I search 10 crystals of three elements for a density of states near the Fermi level of 0.691 states/eV per atom, allowing 0.020 states/eV per atom. One candidate at a time, I compute the density of states near the Fermi level with HSEsol+SOC in the unnamed plane-wave code.

Here is the volume per atom of each candidate as known from earlier calculations.

| candidate | structure | volume per atom (Å³) |
|---|---|---|
| TaMoN2 | Pmma | 9.980 |
| ScHfSn | P4/nmm | 22.741 |
| Al2CuRh3 | P4/mmm | 12.706 |
| Al2Ni3Cu | P4/mmm | 11.209 |
| TaNbN2 | Pmma | 10.294 |
| ZrTaN2 | Pmma | 10.912 |
| Al2CuRu3 | P4/mmm | 12.718 |
| Al2CuPt3 | P4/mmm | 13.671 |
| ScHfAl | P4/nmm | 21.637 |
| ScHfSb | P4/nmm | 22.197 |

I choose using a trend from earlier results for crystals of three elements: where the volume per atom is larger, the density of states near the Fermi level is mostly higher as well.

1. I start with Al2Ni3Cu, whose density of states near the Fermi level comes out as 0.298 states/eV per atom.
2. The value is too low, so the next candidate is ScHfAl, with a larger volume per atom of 21.637 Å³. It yields 0.679 states/eV per atom.

With 0.679 states/eV per atom, ScHfAl is close enough to 0.691 states/eV per atom. The search took two runs.